## Finding the biaxial strain in the (0001) plane that gives WSeS (P-6m2) a chosen effective hole mass

Calculations with r2SCAN+D3(BJ), run in VASP 6.6.1, can tell us at which biaxial strain in the (0001) plane the effective hole mass of WSeS (P-6m2) comes to 0.693 mₑ, within a tolerance of 0.004 mₑ. The calculations can only be carried out at a fixed set of settings, namely -1, -0.5, 0, +0.5 and +1 %.

A first calculation at 0 % yields 0.711 mₑ. That is too high, and a single run does not show which way to move, so a second run is made at -1 %. It gives 0.754 mₑ. A linear estimate from the last two runs puts the target near +0.42 %. The nearest setting we can use is +0.5 %, and it yields 0.692 mₑ. That result lies within the tolerance, and the search ends here, after three runs.

Here are the same runs again, set out in a table in the sequence in which they were done.

| strain (%) | hole mass (mₑ) |
|---|---|
| 0 | 0.711 |
| -1 | 0.754 |
| 0.5 | 0.692 |